### Screening crystals of space group C2/m for a given effective hole mass

Using PBE in Quantum ESPRESSO, calculate the effective hole mass of 12 crystals of space group C2/m one by one until one comes to 0.40 mₑ within 0.04 mₑ. Table of band gaps for the candidates, taken from earlier calculations:

```
candidate	band gap (eV)
YSc6InN8	0.445
La4SeSO4	2.739
NaAg4Br5	1.084
Mg4ZnS5	1.875
Sb4Te3S3	0.329
MgPbC2N4	0.984
RbKLa2Se4	2.294
CsRbLi4I6	3.620
Mg4ZnO5	3.330
Li2ZrNiO4	1.178
Mg4ZnSe5	1.011
TaNbAl2O8	1.631
```

For crystals of space group C2/m, a larger band gap has mostly gone with a larger effective hole mass in earlier results. This guides the choice here.

For Sb4Te3S3, taken first, the calculated effective hole mass is 0.35 mₑ. Result below target. Next candidate YSc6InN8, whose band gap of 0.445 eV is larger. It gives 0.39 mₑ. Match found: this is the crystal that was looked for. Search closed.